Using HSE06 in VASP, the band gap is calculated for candidates from a set of 13 crystals that contain selenium, one after another, until one reaches 2.357 eV within 0.090 eV. The atomic positions and cell shapes were optimized in advance with another method, PBE.

The mean atomic mass of each candidate is already known and is listed in the table below.

| candidate | mean atomic mass (u) |
|---|---|
| CdHg3Se4 (P-43m) | 128.8 |
| Li2Al2SeS3 (Pm) | 30.4 |
| ZnCd3Sn2Se5S (P3m1) | 88.9 |
| MgCdSe2 (P3m1) | 73.7 |
| K3GaSe3 (P2_1/c) | 60.6 |
| Cd5TeSe4 (I-4m2) | 100.6 |
| Ge4PbTe3Se2 (I4mm) | 103.8 |
| Mg4Te2SeS (P4mm) | 57.9 |
| NaCrSe2 (C2/m) | 58.2 |
| CaHgPbSe3 (P-6) | 114.1 |
| Y2CdSe4 (spinel) | 86.6 |
| ZnCd3Se2S2 (Pm) | 78.1 |
| BiSeI (Pnma) | 138.3 |

Earlier results for crystals that contain selenium show that those with a higher mean atomic mass mostly have a smaller band gap. This guides the choice of candidates.

The calculation for ZnCd3Se2S2, the first candidate, gives 1.619 eV. The result lies below the target, so the search turns to Mg4Te2SeS, whose mean atomic mass of 57.9 u is lower. Its calculated value is 1.702 eV. Since the result is below the target, a crystal with a lower mean atomic mass is chosen next. This is Li2Al2SeS3, whose mean atomic mass is 30.4 u, and its result is 2.604 eV. The search ended without a match. Judging from the results so far and the rule that guided the search, the sought crystal should have a mean atomic mass between 30.4 u and 57.9 u, but none of the untried candidates falls in that range. The closest result, 2.604 eV, belonged to Li2Al2SeS3.